This section asks what thickness of a film with (110) faces brings the minimum direct gap of GaAs (zinc blende) to 1.60 eV. A tolerance of 0.02 eV applies, and the calculations use HSE06@PBE in GPAW. The crystal structures were relaxed beforehand with PBE. Runs can be carried out at 6.1, 10.2, 14.2 and 18.3 Å, and at no other setting.

The initial run is made at 14.2 Å and gives 1.31 eV. This value is too low. One run does not show which way to move, so a second run is made at 18.3 Å. It gives 1.20 eV. The value went in the wrong direction. The next run, at 10.2 Å, lies on the other side and gives 1.48 eV. Since the last step fell short, the setting is pushed further to 6.1 Å. The result is 1.61 eV. With this value the target is reached within the tolerance. The search is complete.